## A target effective hole mass among crystals that contain sulfur

Target: an effective hole mass of 1.759 mₑ, within 0.050 mₑ, among 11 crystals that contain sulfur. Each candidate is calculated with PBEsol in VASP 6.6.1, one after the other. Earlier calculations provide the band gap for the candidates as follows.

| candidate | band gap (eV) |
|---|---|
| TaAu3S4 (P-43m) | 0.44 |
| Zn6Cd2TeSeS6 (Pm) | 0.55 |
| Cd4S3O (P-43m) | 0.31 |
| LiGaS2 (P-3m1) | 1.38 |
| Na2In2SeS3 (Cm) | 1.39 |
| CsKSI3Br3 (R3m) | 0.66 |
| Na2CaYCuS4 (P-42m) | 1.52 |
| CdSe4S (Pmn2_1) | 0.70 |
| Be4CdSe2S3 (R3m) | 2.06 |
| Lu2SO2 (Ima2) | 2.20 |
| Ca3SeS2 (P-6m2) | 1.75 |

The choice of candidate follows a trend from earlier results for crystals that contain sulfur: where the band gap is larger, the effective hole mass is mostly larger as well.

For TaAu3S4, the first candidate, the result is 0.491 mₑ. The result is too low, so the next candidate has a larger band gap: Lu2SO2, with 2.20 eV. It gives 1.781 mₑ. This crystal meets the target of 1.759 mₑ, found after two runs.